**CoGe2 (Cmce): strain along [010] under uniaxial stress required for a target uniaxial stress**

We seek the strain along [010] under uniaxial stress at which the uniaxial stress of CoGe2 (Cmce) reaches 1.970 GPa within 0.200 GPa, using calculations with PBEsol in GPAW 26.7.0. Calculations are available only at -1, -0.5, +0.5 and +1 %.

The calculation at -1 % comes first and gives -2.105 GPa. The current value is too low, and more stretching needs more tensile stress. Accordingly, +0.5 % is tried next and yields 1.026 GPa. From a straight line through the last two results, the target lies at about +0.95 %. We run at +1 %, the nearest setting available, and obtain 2.057 GPa. This is within tolerance of the target, and the search ends.